Adjusting strain along [001] under uniaxial stress to reach a chosen mean nearest-neighbour distance for BN (zinc blende)

We want the strain along [001] under uniaxial stress that brings the mean nearest-neighbour distance of BN (zinc blende) to 1.570 Å, give or take 0.001 Å. Calculations with PBEsol+D3, run in SIESTA 5.4.2, are used to find it. For reference, the available settings are 0, +1.2, +2.4 and +3.6 %, and no others.

Starting at 0 %, the result is 1.562 Å.

Because stretching a crystal usually moves its atoms apart, and the current value is too low, +2.4 % is the setting to try next. It gives 1.570 Å. That is near enough to 1.570 Å. Search finished after two runs.